**Adjustment of thickness of a film with (110) faces to reach a set ionisation energy for InN (zinc blende)**

Calculations with PBE in VASP 6.6.1 were used to find at which thickness of a film with (110) faces the ionisation energy of InN (zinc blende) came to 5.45 eV, within 0.01 eV. The runs were restricted to the following settings: 3.6, 7.1, 10.7 and 14.3 Å.

At 14.3 Å, the starting point, the result was 5.17 eV.

At the outermost setting, the first run had returned a value below the target. The search continued on the one remaining side with 10.7 Å, which gave 5.20 eV.

The result had moved toward the target without reaching it, so 7.1 Å, further in the same direction, was tried next and gave 5.26 eV.

Since the previous step had not gone far enough, the next run went on to 3.6 Å. It gave 5.45 eV.

This was within the tolerance, and the search ended.

The table below gives every run described above, in the order of execution.

```
thickness (Å)  ionisation energy (eV)
14.3                             5.17
10.7                             5.20
7.1                              5.26
3.6                              5.45
```